# Searching crystals of space group C2/m for a crystal with a given volume per atom

Among 13 crystals of space group C2/m, we look for a volume per atom of 28.880 Å³ within 0.500 Å³, running PBE+D3(BJ) calculations in VASP for one candidate at a time. We already know the mean atomic mass of all candidates, as the following table shows.

```
candidate,mean atomic mass (u)
Sb2Te2Se,115.5
CaMg2Cl6,33.5
AlAuCl4,61.0
ZrHf2Te2Se4,113.3
TaPtS4,84.0
NbBiBr8,94.1
NbSe2Br2,82.1
TiSn2Se2S4,63.5
VSnS4,49.6
TaSe2,113.0
Mg2SnBr6,71.9
Bi4Se3,153.3
Bi4TeSe2,160.2
```

The search relies on earlier results for crystals of space group C2/m, in which a higher mean atomic mass mostly comes with a larger volume per atom.

The first candidate is ZrHf2Te2Se4, and its volume per atom comes out at 25.981 Å³.

The result is too low, so we move to a crystal with a higher mean atomic mass: Bi4TeSe2, with 160.2 u. It gives 31.114 Å³.

A linear estimate from the last two results suggests a mean atomic mass of roughly 139.8 u. The closest remaining candidate is Bi4Se3, with 153.3 u, whose calculation yielded 29.808 Å³.

We are above the target and move to a lower mean atomic mass: Sb2Te2Se, at 115.5 u, yields 28.998 Å³.

With this result the crystal matches 28.880 Å³, and the search stops after four runs.